This study identifies, by calculation, the biaxial strain in the (110) plane required for the band gap of Rb2S (antifluorite) to equal 1.951 eV within 0.005 eV. All runs use PBEsol as implemented in VASP 6.6.1. The search is restricted to the discrete settings -1.2, 0, +1.2 and +2.4 %.

A first run is performed at -1.2 % and gives 2.013 eV. With the extreme setting yielding an excessive value in the first run, the remaining candidates all lie on a single side. The subsequent calculation at 0 % returns 1.995 eV. From a linear estimate through the last two points, the target should lie at roughly +2.9 %. At +2.4 %, the closest available setting, we obtain 1.908 eV. A linear estimate based on the last two runs places the target near +1.2 %. The closest setting available is +1.2 %, which yields 1.954 eV. The result agrees with 1.951 eV to within the tolerance, so the search ends here, after four runs in total.